**The maximum atomic spin moment of Mn2Te3 (R-3c) as a function of the biaxial strain in the (0001) plane**

Which biaxial strain in the (0001) plane brings the maximum atomic spin moment of Mn2Te3 (R-3c) to 2.903 μB, within 0.010 μB, was established by successive PBEsol calculations with VASP. Calculations are available only at -1.6, -0.8, 0, +0.8 and +1.6 %, so the search is confined to these settings.

The search begins at -1.6 %, where the value is 2.638 μB. With the first run placed at one end of the range of settings and its result too low, the remaining candidates all lay on one side, and the following run, at -0.8 %, gave 2.704 μB. Drawing a straight line through the last two points suggests a setting of about +1.61 %. The calculation at +1.6 %, the nearest possible value, gives 2.903 μB. That result falls within the tolerance, which brought the search to an end.